**Matching a target change in volume per atom across arsenic-doped crystals**

We search 12 arsenic-doped crystals for one with a change in volume per atom of 1.29 %, within 0.10 %, and calculate each candidate in turn with SevenNet-l3i5+D3(BJ) in SevenNet 0.13.0.

Previous calculations supply the distance to the site's neighbours for all candidates. We list them here.

| candidate | crystal structure | defect | mean distance to neighbours (Å) |
|---|---|---|---|
| ZrHfSnSe6 | P3m1 | As-doped, cell of 36 atoms | 2.72 |
| W2Mo2Te3S5 | P3m1 | As-doped, cell of 36 atoms | 2.58 |
| ZrSnS4 | P-3m1 | As-doped, cell of 36 atoms | 2.69 |
| TiSnSe4 | P3m1 | As-doped, cell of 24 atoms | 2.57 |
| LiInO2 | R-3m | As-doped, cell of 28 atoms | 2.53 |
| BiSb3Te3Se3 | R3m | As-doped, cell of 30 atoms | 2.93 |
| Al4Se3S | P3m1 | As-doped, cell of 32 atoms | 2.42 |
| Sn4Se5S3 | Pm | As-doped, cell of 24 atoms | 2.72 |
| GaP | zinc blende | As-doped, cell of 32 atoms | 2.45 |
| WMoSe2S2 | P-6m2 | As-doped, cell of 24 atoms | 2.52 |
| ZnGa2S4 | P-42m | As-doped, cell of 28 atoms | 2.38 |
| Mo2Te3Se | P3m1 | As-doped, cell of 24 atoms | 2.55 |

Earlier results for arsenic-doped crystals show that those with a larger distance to the site's neighbours mostly have a smaller change in volume per atom. We use this to guide the choice.

We start with As-doped Sn4Se5S3, which gives -2.11 %.

Too low, so we pick As-doped WMoSe2S2, with a smaller distance to the site's neighbours of 2.52 Å, and get -0.37 %.

We need a higher result, so we take As-doped Al4Se3S, with a smaller distance to the site's neighbours of 2.42 Å. The calculation gives 1.24 %.

That makes this crystal the one we want, and we stop here.